The aim is to find, among 13 films with (11-20) faces that contain selenium, one with a band gap of 0.5 eV (tolerance 0.1 eV). Each candidate is calculated in turn with PBEsol in VASP 6.6.1. The mean nearest-neighbour distance of each candidate is known from earlier calculations and listed below.

| candidate | crystal structure | film | mean nearest-neighbour distance (Å) |
|---|---|---|---|
| SnPbTeSe(11-20) | R3m | 8.7 Å | 2.84 |
| Zn2Cd2SeS3(11-20) | – | 8 Å, Se at the surface | 2.35 |
| Pb5Se2S3(11-20) | R-3m | 8.5 Å | 2.76 |
| TlBiTeSe(11-20) | R3m | 4.4 Å | 2.82 |
| Zn2TeSe(11-20) | P3m1 | 8.3 Å | 2.45 |
| NaInSe2(11-20) | R-3m | 4.0 Å | 2.67 |
| ZnHgSe2(11-20) | P3m1 | 4.1 Å | 2.42 |
| CdPbSeS(11-20) | R3m | 4.1 Å | 2.57 |
| MgZn2Se3(11-20) | P3m1 | 8.1 Å | 2.42 |
| Zn2SeS(11-20) | R3m | 7.8 Å | 2.30 |
| Ge4SnTe4Se(11-20) | R3m | 8.4 Å | 2.74 |
| Pb2SeS(11-20) | R-3m | 6.4 Å | 2.89 |
| Mg5Zn5Te4Se6(11-20) | – | 10 Å, Te at the surface | 2.49 |

Earlier results show that, for films with (11-20) faces that contain selenium, the band gap is mostly smaller when the mean nearest-neighbour distance is larger. This guides which candidate comes next.

First up is Zn2SeS(11-20): 2.2 eV. Too high. Next is Ge4SnTe4Se(11-20), with the larger mean nearest-neighbour distance of 2.74 Å, giving 0.5 eV. The target, 0.5 eV, is met within tolerance, so the search ends with this crystal after two runs.